The question is which of 16 crystals of space group P-3m1 has a volume per atom of 16.082 Å³, within 0.700 Å³. The volume per atom is calculated for one candidate at a time with PET-OMat-S in UPET 0.3.1. The following table lists the mean atomic mass of the candidates, which is known beforehand.

| candidate | mean atomic mass (u) |
|---|---|
| Ti5TaSi2C4 | 44 |
| Fe3Co4Ni2Si3 | 50 |
| Sn2PbSe2S | 106 |
| WMo2N3 | 70 |
| Zr2MoN3 | 53 |
| Co2PtSi6 | 53 |
| Ho2SO2 | 79 |
| Rh3Si2 | 73 |
| TiVN2 | 32 |
| Na3As2PH18 | 11 |
| YInN2 | 58 |
| Mg3Sb2 | 63 |
| Ta2Te | 163 |
| BaSi2 | 64 |
| BaCd2As2 | 102 |
| BaSnP2O8 | 37 |

Earlier results for crystals of space group P-3m1 indicate that those with a higher mean atomic mass mostly have a larger volume per atom, and the choice was guided by this. For Fe3Co4Ni2Si3, taken as the first candidate, 11.112 Å³ is obtained. To bring the result up, Rh3Si2 was tried, having a higher mean atomic mass of 73 u. It gives 14.107 Å³. A linear estimate from the last two results places the target near a mean atomic mass of 88 u. The closest remaining candidate is Ho2SO2, at 79 u, which gives 16.329 Å³. With the target of 16.082 Å³ matched within tolerance, the search ends at this crystal after three runs.